**Searching among crystals of space group P3m1 that contain copper for a chosen degree of spin polarisation near the Fermi level**

Here 15 crystals of space group P3m1 that contain copper are screened for a degree of spin polarisation near the Fermi level of 60 %, within 2 %. The degree of spin polarisation near the Fermi level of each candidate is computed separately with PBE in VASP.

The table below lists the volume per atom for each candidate. The values come from earlier calculations.

```
candidate	volume per atom (Å³)
Fe2NiCu	11.65
MgCuO2	11.96
NiCu2Ir	12.67
FeCuSe2	21.55
Co7Cu3	11.22
CoCuSe2	20.02
CoCuPd	12.96
CoCu5Ag2	13.49
NiCu	11.36
CuAgPtIr	15.02
NaNiCuS2	16.91
Co3Cu2	11.30
Co3Cu2Ru	11.87
NiCu2Pt	12.94
CoNiCu2	11.43
```

Earlier results for crystals of space group P3m1 that contain copper show that those with a larger volume per atom mostly have a lower degree of spin polarisation near the Fermi level. This guides the choice of candidates. Beginning with NiCu, the calculated degree of spin polarisation near the Fermi level is 50 %. Being below the target, this calls for a candidate with a smaller volume per atom. Co7Cu3, at 11.22 Å³, gives 59 %. With this result, the target of 60 % is met within the tolerance. The crystal sought has thus been found.